A search among crystals that contain selenium for a chosen effective electron mass

This search aimed to find, among 10 crystals that contain selenium, one whose effective electron mass came within 0.04 mₑ of 0.97 mₑ. Each candidate was calculated in turn with TPSS using VASP. Relaxation of the crystal structures had been carried out beforehand with r2SCAN. For each candidate, the minimum direct gap from earlier calculations is collected in the table below.

```
candidate,structure,minimum direct gap (eV)
Zn6Te4SeS,P3,0.95
Ge4Se7S,C2,2.09
Zn5SeS4,Imm2,2.01
Zn5Te4Se,Imm2,1.24
Sn4Se7S,C2,1.54
Zr4Se7S,C2,1.77
Cd6Te4SeS,P3,0.61
MgZnCd2Se4,Cm,1.25
ZnCd5Se3S3,P3m1,0.90
Mg6Te4SeS,P3,2.28
```

In selecting candidates, I relied on the trend found earlier for crystals that contain selenium: those with a larger minimum direct gap mostly showed a larger effective electron mass. The first candidate was Cd6Te4SeS, whose effective electron mass came out as 0.08 mₑ. The value fell short of the target, and Zr4Se7S, whose minimum direct gap of 1.77 eV was larger, was calculated next. It gave 0.98 mₑ. This crystal therefore matched the target of 0.97 mₑ, and the search was complete after two runs.